Using PBE in SIESTA, we looked for the pressure at which the Fermi velocity of Ti (bcc) comes to 3.113 ×10⁵ m/s, allowing a deviation of 0.008 ×10⁵ m/s. The available runs are restricted to 0, 1.5, 3 and 6 GPa, and intermediate settings were not computed.

The search began at 1.5 GPa, where the value is 3.002 ×10⁵ m/s.

The value is below the target, but a single run gives no direction, so we tried 0 GPa next and obtained 2.961 ×10⁵ m/s.

By a linear estimate from the last two results the target lies near 5.6 GPa, so the next run was at 6 GPa, the closest available, giving 3.115 ×10⁵ m/s.

That is close enough to the target, 3.113 ×10⁵ m/s, and the search stops here after three runs.